**Search among crystals of three elements for a target bulk modulus**

This search covers 14 crystals of three elements. The target is a bulk modulus of 217.64 GPa, within 7.00 GPa, calculated with PET-MAD-S 1.6 in UPET for one candidate at a time. The volume per atom of every candidate is known from previous calculations and is tabulated as follows.

```
candidate,structure,volume per atom (Å³)
Hf5TiC6,C2/m,12.14
PtPb3S8,R-3m,25.24
BaSr3Si8,R32,23.78
TaNbMo3,Cm,16.60
HfMo2N3,C2/m,10.68
Si6GePb3,R3m,26.22
NaCuAs,P6_3/mmc,20.53
Al2BAs3,P3m1,19.86
Mg4Te3S,Cm,30.60
TaNbGe4,F222,16.06
LuY3N4,Pm-3m,14.40
K4CdAs2,R-3m,38.40
NbW2Mo2,Fmmm,16.30
LuSc2F9,Cmmm,17.31
```

Within crystals of three elements, earlier data show that crystals with a larger volume per atom mostly have a lower bulk modulus. This is used to direct the search.

1. For the first candidate, Si6GePb3, the bulk modulus is found to be 59.84 GPa.
2. This is too low, so a crystal with a smaller volume per atom is taken next: HfMo2N3, whose volume per atom is 10.68 Å³. It gives 275.05 GPa.
3. From a straight line through the last two points, a volume per atom of about 14.83 Å³ is expected to meet the target. LuY3N4 comes closest at 14.40 Å³ and gives 151.47 GPa.
4. By a linear estimate from the last two results, the target corresponds to a volume per atom of about 12.41 Å³. The nearest remaining candidate is Hf5TiC6, at 12.14 Å³. It gives 221.27 GPa.

With the target at 217.64 GPa, this result is close enough, and the search concludes with this crystal.